**Dependence of the density of states near the Fermi level of Sr2Bi (I4/mmm) on share of Sr replaced by La**

This section locates, by PBEsol calculations in VASP, the share of Sr replaced by La for which the density of states near the Fermi level of Sr2Bi (I4/mmm) equals 0.822 states/eV per atom within 0.020 states/eV per atom. Calculations are available only at 25, 50, 75 and 100 %.

We begin at 75 %, which gives 1.139 states/eV per atom.

A single run leaves the direction open, and the value is above the target. We therefore calculate at 50 % as well and obtain 1.070 states/eV per atom.

The last step went the right way, yet not far enough. A further run at 25 % gives 0.815 states/eV per atom.

This value falls within the tolerance, and no further runs are needed.

By interpolating between the runs, we estimate that exactly 0.822 states/eV per atom corresponds to about 25.7 %.